Aim of this experiment: find the biaxial strain in the (0001) plane that brings the Fermi velocity of InHg (R-3m) to 11.82 ×10⁵ m/s (tolerance 0.02 ×10⁵ m/s). Method: PBE, as implemented in VASP 6.6.1. Each run must use one of the settings 0, +1, +2 and +3 %. Other settings are not available.

The first run, at 0 %, gives 11.89 ×10⁵ m/s. The first run used a setting at one end of the available range, and its result came out too high. Only settings on one side are left to try, so the next run uses +2 %. It gives 11.76 ×10⁵ m/s.

The last two runs, joined by a straight line, point to roughly +1.1 %. At +1 %, the nearest setting available, the result is 11.85 ×10⁵ m/s. Result of the search: no setting found. Neighbouring settings +1 % and +2 % give values on either side of the target of 11.82 ×10⁵ m/s, and both are outside the tolerance. Closest setting: +1 %, at 11.85 ×10⁵ m/s. Linear estimate for the target: about +1.3 %.